### A search among sheets that contain molybdenum for a given minimum direct gap: progress report

Among 11 sheets that contain molybdenum, we want one with a minimum direct gap of 1.70 eV, accepting a deviation of up to 0.06 eV. The candidates are run one by one with PBEsol in VASP 6.6.1.

Earlier calculations already give the mean nearest-neighbour distance for every candidate. These values are collected here.

```
candidate,mean nearest-neighbour distance (Å)
HfMoSnS6,2.45
Mo2TeS3,2.44
W2MoO6,2.03
WMoO4,2.02
MoO2,2.02
W2MoTe6,2.71
Ta2MoS6,2.42
CdMoSeO6,1.81
Cu2MoS4,2.24
W3MoO8,2.03
W3MoS8,2.40
```

For sheets that contain molybdenum, previous results suggest that the mean nearest-neighbour distance and the minimum direct gap tend to move in opposite directions: a larger mean nearest-neighbour distance mostly means a smaller minimum direct gap. The search makes use of this. The search begins with HfMoSnS6, with a minimum direct gap of 0.27 eV. This falls short of the target. A candidate with a smaller mean nearest-neighbour distance is needed, and WMoO4, with a mean nearest-neighbour distance of 2.02 Å, gives 1.78 eV. Too high. We therefore moved to a larger mean nearest-neighbour distance and took W2MoO6, with 2.03 Å. It yields 1.73 eV. This crystal meets the target within the tolerance, so no further candidates were needed after three runs.